The task is to find, among 10 crystals of space group P6/mmm that contain silicon, one with a volume per atom of 14.6 Å³ ± 0.2 Å³. The candidates are calculated one after another with PBE in VASP.

The mean atomic mass of each candidate is already known and listed below.

```
candidate    mean atomic mass (u)
CaCo2Si3                     40.4
LaAg3Si2                     86.4
ZrV6Si2Ge4                   57.2
HoNi6Si2Ge4                  66.4
CaZrNi6Si4                   49.7
LuV6Si6                      49.9
CoSi2                        38.4
ErNi6Si6                     52.9
SmNi3Si2                     63.8
Ho2MnSi3                     78.2
```

Among crystals of space group P6/mmm that contain silicon, earlier results show a common trend: the higher the mean atomic mass, the larger the volume per atom, in most cases. This trend directs the search. The search begins with CoSi2, and the result is 12.5 Å³. A candidate with a higher mean atomic mass should bring the value up. The next one is LuV6Si6, whose mean atomic mass is 49.9 u, and it gives 14.5 Å³. Its result lies within the tolerance, so this is the crystal that was looked for.